Which of these 8 crystals of space group P4/mmm that contain copper has a maximum zone-centre phonon frequency without LO shift of 326.5 cm⁻¹, within 20.0 cm⁻¹? We calculate the maximum zone-centre phonon frequency without LO shift one candidate at a time, using PBE in the unnamed plane-wave code. The candidates and their bulk modulus, as found in earlier calculations, are as follows.

| candidate | bulk modulus (GPa) |
|---|---|
| ZnGaCu2 | 108 |
| CuSnPF | 66 |
| LaHf2CuO6 | 167 |
| Al5Cu3Pt2 | 141 |
| LiZnCu2 | 83 |
| LaZr2CuO6 | 160 |
| LaTi2CuO6 | 185 |
| NaSc2CuTe4 | 52 |

Earlier results on crystals of space group P4/mmm that contain copper are used here. In that group, the maximum zone-centre phonon frequency without LO shift is mostly higher where the bulk modulus is higher.

1. First candidate: LaTi2CuO6. Its maximum zone-centre phonon frequency without LO shift is 746.0 cm⁻¹.
2. Too high, so we look for a lower bulk modulus. LiZnCu2 has 83 GPa. It gives 419.5 cm⁻¹.
3. A straight line through the last two results puts the target at a bulk modulus of about 54 GPa. Of those left, NaSc2CuTe4 comes nearest (52 GPa). It gives 238.5 cm⁻¹.
4. The last two results, on a straight line, point to a bulk modulus of about 67 GPa. CuSnPF (66 GPa) is nearest and gives 365.7 cm⁻¹.

Summary after four runs: the wanted crystal should have a bulk modulus from 52 GPa to 66 GPa. This estimate comes from the results and the search rule. No remaining candidate fits the interval. The best result was 365.7 cm⁻¹, for CuSnPF.